Our goal was a lattice parameter a of 4.2552 Å, within 0.0050 Å, for AlInFe2Cu2 (P-6m2). The question was which pressure gave this, and we found out by calculation with PET-OMat-S in UPET. We could only run calculations at 0, 2.5, 5 and 10 GPa, so we limited the search to these settings.

We started at 5 GPa and got 4.2260 Å.

At this point the value was too low. We knew that pressure usually shortens the lattice parameters, so we chose 2.5 GPa as the next setting, on the side that this pointed to. It gave 4.2520 Å. That result fell within the tolerance of the target, and we ended the search after two runs.